## Required pressure for a given lattice parameter c of Zr3Mo2N5 (R-3m)

This memo records a search for the pressure at which Zr3Mo2N5 (R-3m) reaches a lattice parameter c of 36.728 Å, give or take 0.010 Å. All runs use PET-MAD-S 1.6 in UPET 0.3.1. For this check, calculations are possible at 0, 2, 4 and 6 GPa only, and I cannot add intermediate settings.

The first run, at 0 GPa, gives 37.014 Å. It is known that pressure usually shortens the lattice parameters. The value I have is too high, so I stepped to 2 GPa on the appropriate side and obtained 36.915 Å. A straight line through the last two runs reaches the target at about 5.8 GPa. The nearest available setting is 6 GPa, which gives 36.728 Å. That meets the target within tolerance. I ended the search after three runs.